Calculations with PBE in VASP 6.6.1 are used to find the thickness of a film with (100) faces at which TaNbN2 (Imm2) has a work function of 4.224 eV, within 0.010 eV. Only the settings 4.4, 5.9, 7.4 and 8.9 Å are supported for runs.

The first run, at 4.4 Å, gives 4.004 eV. With the first run at an end of the range and its value too low, only one direction is left to explore. The workflow continues with 5.9 Å: 4.201 eV.

The last step went the right way but not far enough. The next run goes further, to 7.4 Å, and gives 4.228 eV. This is within the tolerance of the target, and the search ends after three runs.